The question addressed here is at which biaxial strain in the (001) plane the volume per atom of Sc2InBiN4 (P4/mmm) comes to 12.75 Å³, allowing a deviation of 0.03 Å³. Calculations with PBEsol, run in GPAW, are used to answer it. Runs can be carried out at -2, -1, 0, +1 and +2 % and at no other settings.

The search begins at +2 %, where the result is 13.25 Å³. The result up to here was too high. Given that stretching a crystal usually gives it more volume, the appropriate next setting was 0 %, and it gave 12.91 Å³. A linear estimate from the last two runs places the target near -0.9 %, so the next run is made at the nearest available setting, -1 %. It yields 12.73 Å³. With this the search was complete, since the result is within the tolerance.